### Looking through crystals that contain boron for the right formation energy

In this example we search 10 crystals that contain boron for one with a formation energy of -0.7576 eV/atom, within 0.0500 eV/atom. Each candidate's formation energy is calculated in turn with PBEsol in Quantum ESPRESSO 7.5. Here is the mean nearest-neighbour distance of each candidate, as found in earlier calculations.

| candidate | structure | mean nearest-neighbour distance (Å) |
|---|---|---|
| Co2W2BP | Pmn2_1 | 2.225 |
| AlInB4N6 | Cm | 1.636 |
| GaB5As3P3 | P3m1 | 2.035 |
| AgBO2 | I-42d | 1.718 |
| NbMoB4 | Immm | 1.982 |
| Ti3PbB | Pm-3m | 2.329 |
| YSc3B4O12 | R32 | 1.531 |
| InB3P4 | I-42m | 2.047 |
| Al3BP2N2 | P-4m2 | 1.954 |
| AlGaB2N4 | P3m1 | 1.646 |

For crystals that contain boron, earlier results suggest that the formation energy is mostly higher where the mean nearest-neighbour distance is larger. This is our guide in choosing the next candidate.

The search starts with Co2W2BP, for which we obtain -0.4904 eV/atom. We are above the target, so we go to InB3P4, whose mean nearest-neighbour distance is smaller at 2.047 Å. This gives -0.0950 eV/atom. With InB3P4, we have moved away from the target despite the rule of thumb. The mean nearest-neighbour distance alone does not decide the result, and we carry on searching. We are above the target, so we go to Al3BP2N2, whose mean nearest-neighbour distance is smaller at 1.954 Å. This gives -0.7838 eV/atom. This is close enough, so this crystal is our answer after three runs.